Screening of crystals that contain phosphorus for a target formation energy

A search is made among 11 crystals that contain phosphorus for a formation energy of -0.2665 eV/atom, within 0.0300 eV/atom. One candidate at a time is calculated, with PBEsol in the unnamed plane-wave code.

The mean atomic mass of each candidate is already known and is listed below.

| candidate | structure | mean atomic mass (u) |
|---|---|---|
| AlGaPN | I-4m2 | 35.42 |
| Al4PS3N | P-6m2 | 27.68 |
| Al2BiP | P3m1 | 73.48 |
| Ag3PS4 | I-42m | 60.35 |
| CdSnAsP | I2_12_12_1 | 84.25 |
| Ga3P2N | Cmc2_1 | 47.52 |
| MnFeP2 | Cc | 43.18 |
| Mg3P2 | P-3m1 | 26.97 |
| Al2SbP | P3m1 | 51.67 |
| Cr3P | I-42m | 46.74 |
| NiP2O6 | P-1 | 24.07 |

Among crystals that contain phosphorus, a higher mean atomic mass has mostly gone with a higher formation energy in earlier results. The choice is guided by this.

A first calculation, for Ag3PS4, gives -0.1911 eV/atom.

Too high. Next comes Al2SbP, whose mean atomic mass is lower (51.67 u). Result: -0.2696 eV/atom.

With this, a crystal matching the target of -0.2665 eV/atom is identified. The search ends here.